Finding the biaxial strain in the (0001) plane that gives MgMoN2 (P6_3/mmc) a chosen mean nearest-neighbour distance

Using CHGNet 0.3.0+D3(BJ) in the chgnet package, I searched for the biaxial strain in the (0001) plane at which MgMoN2 (P6_3/mmc) has a mean nearest-neighbour distance of 2.123 Å, with a tolerance of 0.001 Å. It should be said that runs could only be carried out at -1.5, 0, +1.5 and +3 %, and no intermediate settings were considered.

The search began with a run at 0 %, giving 2.126 Å.

It is known that stretching a crystal usually moves its atoms apart. As the result up to this point was too high, this pointed towards -1.5 %, which gave 2.123 Å.

This is within the tolerance: -1.5 % gives 2.123 Å, so two runs were enough to reach 2.123 Å.